The ionisation energy of SnPbSe2 (R-3m) depends on the thickness of a film with (11-20) faces, and r2SCAN runs in VASP 6.6.1 are used to find where it reaches 4.70 eV, within 0.02 eV. Only the settings 4.3, 8.7, 13 and 17.3 Å are supported for runs.

Starting at 4.3 Å, the run returns 4.82 eV. With the first run at an end of the range and its value too high, only one direction is left to explore. The workflow continues with 13 Å: 4.58 eV. Between 4.3 Å and 13 Å the result crosses the target, so 8.7 Å is tried next and gives 4.69 eV. This is within the tolerance of the target, and the search ends after three runs.